Calculations with PET-OMat-S in UPET are used to find the thickness of a film with (101) faces at which the mean nearest-neighbour distance of CoSn2 (I4/mcm) equals 2.6263 Å to within 0.0030 Å. Calculations are restricted to the settings 4.1, 6.1, 8.2 and 10.2 Å.

Run 1 at 10.2 Å: 2.6412 Å.

Setting 8.2 Å was chosen next. The first run, at the end of the available range, had given a value above the target, which leaves only settings on one side. The run with 8.2 Å gives 2.6275 Å.

That meets the target of 2.6263 Å within the set tolerance, so no further runs are needed.